A crystal with a chosen mean nearest-neighbour distance among crystals that contain gallium

We search 14 crystals that contain gallium for a mean nearest-neighbour distance of 2.6935 Å, within 0.0300 Å, calculating one candidate at a time with PBE+D3(BJ) in VASP. The candidates and their known mean atomic masses are as follows.

```
candidate     structure  mean atomic mass (u)
GaAlN2            P-4m2                 31.18
NbGaO4             P2/m                 37.77
Ga4Tl4Se5S3        P3m1                 99.22
Ga2CO               R3m                 41.86
Ga2Sb2Te3Se3         Cm                100.27
GaIn3As2P2         Amm2                 78.25
GaInS2              R3m                 62.17
Ga3InSeS3          P3m1                 62.39
Ga3Se2S              Cm                 66.53
Ga2Ag2TeSe3        P3m1                 89.96
AlGa3B2P6         P-6m2                 36.97
Ga4As3P           P-43m                 66.83
MgAlGaS4            R3m                 35.61
Ga3InSe4             Pm                 79.98
```

Within crystals that contain gallium, earlier results link a higher mean atomic mass to a larger mean nearest-neighbour distance in most cases. This points the search to the next candidate.

Starting with GaAlN2, we obtain a mean nearest-neighbour distance of 1.9092 Å.

Too low. The next candidate should have a higher mean atomic mass, so we take Ga2Sb2Te3Se3 (100.27 u). Its result is 2.7924 Å.

The last two results, joined by a straight line, reach the target at a mean atomic mass of about 92.53 u. Next comes Ga2Ag2TeSe3, the closest left at 89.96 u, which gives 2.5433 Å.

Based on a straight line through the last two values, the target lies at a mean atomic mass of approximately 96.18 u. The closest candidate not yet calculated is Ga4Tl4Se5S3, at 99.22 u, and its result is 2.5585 Å.

No crystal meeting the condition was found in four runs. Taken together with the guiding rule, the results narrow the wanted mean atomic mass to the interval between 99.22 u and 100.27 u. The untried candidates all lie outside it, so the search ends. The closest value obtained was 2.7924 Å, for Ga2Sb2Te3Se3.